For GaBPN (P-6m2), I look for the biaxial strain in the (0001) plane at which the density comes to 3.59 g/cm³, within 0.02 g/cm³, using PBE+D3(BJ) in Quantum ESPRESSO 7.5. Keep in mind that the setup allows -2.4, -1.2, 0, +1.2 and +2.4 % and nothing else.

The first run, at 0 %, gives 3.50 g/cm³.

So far the value comes out too low. I choose -1.2 % next because stretching a crystal usually lowers its density, and it gives 3.58 g/cm³. It falls within the tolerance, which ends the search after two runs.